Finding the biaxial strain in its plane at which SnSe (single layer) attains a chosen band gap

At what biaxial strain in its plane does SnSe (single layer) reach a band gap of 1.2 eV, within 0.1 eV? I addressed this with a series of WC calculations in GPAW. Calculations can be carried out only at the following settings: 0, +1.5, +3 and +6 %.

I began at +3 % and obtained 0.9 eV. With the result below the target and no direction yet known, I tried +6 % next, which gave 1.2 eV. The result agrees with the target within the tolerance, and the search was complete after two runs.